**Identifying a crystal with the required minimum direct gap from among crystals that contain oxygen**

This memo sets out a search among 13 crystals that contain oxygen for a minimum direct gap of 6.14 eV within 0.20 eV, calculating one candidate at a time with PBE0@PBE in GPAW. Before these calculations, all structures had been relaxed using PBEsol.

Each candidate's mean atomic mass is known in advance, as shown here.

| candidate | structure | mean atomic mass (u) |
|---|---|---|
| AuBiP2O7 | C2 | 53 |
| Lu2Si2O7 | C2/m | 47 |
| Rb3NbO8 | I-42m | 40 |
| CsAgO | Cmcm | 86 |
| LuTaO4 | P-4m2 | 70 |
| ZnSiO3 | Ibam | 28 |
| WTeO6 | P2_1/c | 51 |
| LaBi2ClO4 | P4/mmm | 82 |
| LaYSi2O7 | C2 | 36 |
| SnO2 | C2 | 50 |
| LiBiO3 | R-3 | 53 |
| Pb2O3 | Cmcm | 92 |
| HfSiO4 | I4_1/amd | 45 |

Earlier results for crystals that contain oxygen show that those with a higher mean atomic mass mostly have a smaller minimum direct gap. This guides the choice of candidates.

1. First candidate: LiBiO3, giving a minimum direct gap of 3.44 eV.
2. This is below the target, so a crystal with a lower mean atomic mass was chosen next: ZnSiO3, whose mean atomic mass is 28 u. It gives 6.39 eV.
3. From the last two results, a linear estimate puts the target at a mean atomic mass of roughly 30 u. Among those left, LaYSi2O7 is nearest with 36 u. It yielded 7.54 eV.
4. LaYSi2O7 went the wrong way, against the expected trend. Evidently the mean atomic mass does not decide the matter alone. Since the value is too high, the search moves to a higher mean atomic mass and takes WTeO6 (51 u), which yields 4.16 eV.
5. The last two results, joined by a straight line, point to a mean atomic mass of about 42 u. Rb3NbO8, with 40 u, is the closest remaining candidate and gives 6.05 eV.

This is the crystal sought, and the search ends after five runs.